**Status of the search among crystals that contain cobalt for a wanted formation energy**

I have 11 crystals that contain cobalt to choose from, and I want one with a formation energy of -0.751 eV/atom within 0.030 eV/atom. I compute the formation energy for one candidate at a time, with PBE in VASP.

Before choosing, I collected the mean nearest-neighbour distance of each candidate from earlier calculations, as shown in the following table.

```
candidate           mean nearest-neighbour distance (Å)
CoNi6PtSi4 (Pm)                                    2.32
Fe5Co (P-3m1)                                      2.47
Nb3CoAgMo3 (R3)                                    2.55
TaCoSi2Ge2 (R3m)                                   2.39
ZrCo3B2 (P6/mmm)                                   2.19
FeCoSiGe (P2_1)                                    2.33
TaNbCo2 (P4/mmm)                                   2.66
MnCoSO (Cm)                                        2.01
Al13Co2Sn (Amm2)                                   2.63
YCoPb5 (P4/mmm)                                    3.04
Ti4Ga2FeCo5 (Amm2)                                 2.46
```

I used a trend from earlier results for crystals that contain cobalt. Those with a larger mean nearest-neighbour distance mostly also have a higher formation energy. Starting with Nb3CoAgMo3, I get 0.153 eV/atom for the formation energy. Since the result is too high, I moved to MnCoSO, whose mean nearest-neighbour distance is smaller at 2.01 Å. The result is -0.747 eV/atom. This is the crystal I was looking for, so the search ends after two runs.